This part of the data set records a search for the strain along [001] under uniaxial stress that brings the uniaxial stress of NiCu8Sb3 (I-4m2) to 0.687 GPa, to within 0.100 GPa, using calculations with PET-MAD-S 1.6 in UPET 0.3.1. Because runs are possible only at -1, -0.5, +0.5 and +1 %, any setting outside this list lies beyond what the data set can address.

The search begins at +1 %, where the result is 1.243 GPa. The value so far was too high, and since more stretching needs more tensile stress, the search moved to +0.5 %, which gave 0.634 GPa. At +0.5 % the calculation gives 0.634 GPa, close enough to 0.687 GPa, and the search ends after two runs.